Target: density of Zr3HfO8 (Amm2) equal to 7.49 g/cm³, tolerance 0.03 g/cm³. Variable: pressure. Method: PET-MAD-S 1.6. Program: UPET 0.3.1. Runs are available only at the following settings: 0, 5, 10 and 15 GPa.

Run 1, at 5 GPa: 7.32 g/cm³. The current result is too low. It is known that pressure raises the density. Accordingly, 15 GPa is chosen next. Result: 7.66 g/cm³.

A straight line through the last two runs reaches the target at about 10.0 GPa. The nearest available setting is 10 GPa, which gives 7.50 g/cm³. The result agrees with the target of 7.49 g/cm³ within the tolerance. The search is complete after three runs.

The table records each run in the sequence in which it was performed.

```
pressure (GPa)  density (g/cm³)
5                          7.32
15                         7.66
10                         7.50
```